### Finding the share of Sb replaced by P that gives InSb (I-4m2) a chosen volume per atom

For InSb (I-4m2), the question is which share of Sb replaced by P gives a volume per atom of 25.61 Å³ within 0.50 Å³. It is answered with r2SCAN calculations, run in the unnamed code. Only the settings 0, 33.3, 66.7 and 100 % are available for runs.

Starting at 66.7 %, the calculation gives 28.69 Å³.

With the result too high and only one point so far, a second run at 33.3 % is needed. It yields 31.86 Å³.

Drawing a straight line through the two latest points puts the target at roughly 99 %. At 100 %, the nearest available setting, the result is 25.79 Å³.

This is close enough to the target to fall within the tolerance, and the search finishes with three runs.